**Memo: product of resistivity and mean free path requirement and candidate selection among elemental crystals**

Target: a product of resistivity and mean free path of 8.5 ×10⁻¹⁶ Ω m², within 0.2 ×10⁻¹⁶ Ω m², among 9 elemental crystals. Each candidate is calculated in turn with PBE+rVV10L in VASP. Known values of the volume per atom, from earlier calculations, are as follows.

```
candidate,structure,volume per atom (Å³)
Y,hcp,32.34
Ag,hcp,17.46
W,bcc,16.05
Os,hcp,14.20
Ru,hcp,13.55
Mg,hcp,22.75
Re,hcp,14.86
Mo,bcc,15.66
Nb,bcc,18.20
```

Among elemental crystals, a larger volume per atom has mostly gone with a larger product of resistivity and mean free path in earlier results, and the search uses this as a guide.

Mg was calculated first and gives 9.6 ×10⁻¹⁶ Ω m².

With the result too high, the search moves to Ag, whose volume per atom is 17.46 Å³, a smaller value. It yields 8.5 ×10⁻¹⁶ Ω m².

That matches the target of 8.5 ×10⁻¹⁶ Ω m², and the search ends after two runs.